## Minimum direct gap of Si3N4 (P6_3/m) as a function of strain along [0001] under uniaxial stress

At which strain along [0001] under uniaxial stress does the minimum direct gap of Si3N4 (P6_3/m) reach 4.57 eV, within 0.02 eV? We answer this with PBE calculations in ABINIT. Calculations are available only at -1.6, -0.8, 0, +0.8 and +1.6 %.

The first run, at +1.6 %, gives 4.21 eV. The opening run at an extreme setting came out too low, which leaves settings on one side only. At 0 %, the value is 4.44 eV.

A linear estimate from the last two runs points to about -0.90 %. We run the nearest setting, -0.8 %, and obtain 4.56 eV. The result lies within tolerance, so the search stops after three runs.